Calculations in VASP with r2SCAN give the effective hole mass of one candidate at a time. The search covers 9 crystals that contain platinum. The target is 0.514 mₑ, within 0.009 mₑ. Before these calculations, the crystal structures had been relaxed with another method, PBE+D3(BJ).

Below is the band gap of each candidate, taken from earlier calculations.

```
candidate  structure  band gap (eV)
PtSnSe2S2       P2/m          0.438
ZrPtS4          P2/m          0.772
ZrPtSe2S2         Pm          0.491
ZrPtSe2S2       P2/m          0.538
PtSn2S6        P-3m1          0.860
HfPtS4          P2/m          0.867
HfPtSe3S          Cm          0.483
TiPtS4          P2/m          0.445
HfPtSe2S2       P2/m          0.644
```

We can use a trend here. Earlier results for crystals that contain platinum show that the effective hole mass is mostly larger where the band gap is larger. This points to the next candidate.

1. The search begins with PtSnSe2S2. It gives 0.335 mₑ.
2. The value is below the target. Next is ZrPtSe2S2 (P2/m), with a larger band gap of 0.538 eV. It gives 0.477 mₑ.
3. Too low. We move to a larger band gap and pick HfPtSe2S2 (0.644 eV). The result is 0.516 mₑ.

That is close enough to 0.514 mₑ. The search ends after three runs.